# Selecting crystals that contain niobium by their minimum direct gap

Calculations with vdW-DF-cx in SIESTA were used to find which of 10 crystals that contain niobium has a minimum direct gap of 2.44 eV, within 0.07 eV. We calculated one candidate at a time. Previous calculations give the formation energy of all candidates. They are summarised in the table that follows.

```
candidate          structure  formation energy (eV/atom)
NbAgSe2O7               Cmcm                      −1.245
LiNbCl6                  R-3                      −1.679
NbAlBr2N2                 Pm                      −1.174
LiScNbAlO6                Pm                      −3.087
K3NbO8                 I-42m                      −1.670
NbAuSe2O7               Cmcm                      −1.110
CsNbO3      cubic perovskite                      −2.606
NbAlO4              P2_12_12                      −2.949
NaNbSe2O7               Cmcm                      −1.550
LiNbAlBiO6                Pm                      −2.533
```

Among crystals that contain niobium, a higher formation energy mostly goes with a smaller minimum direct gap, according to earlier results. We use this to guide the search.

We started with LiScNbAlO6, which gave 3.76 eV.

The value was too high. The next candidate, K3NbO8, has a higher formation energy of −1.670 eV/atom, and it gave 2.88 eV.

The last result exceeded the target. We therefore moved to a higher formation energy and calculated NbAgSe2O7 (−1.245 eV/atom), obtaining 1.21 eV.

Drawing a straight line through the last two results gives a formation energy of about −1.558 eV/atom for the target. We chose NaNbSe2O7, at −1.550 eV/atom, and obtained 2.40 eV.

The search ended with NaNbSe2O7, which gave 2.40 eV and met the target of 2.44 eV.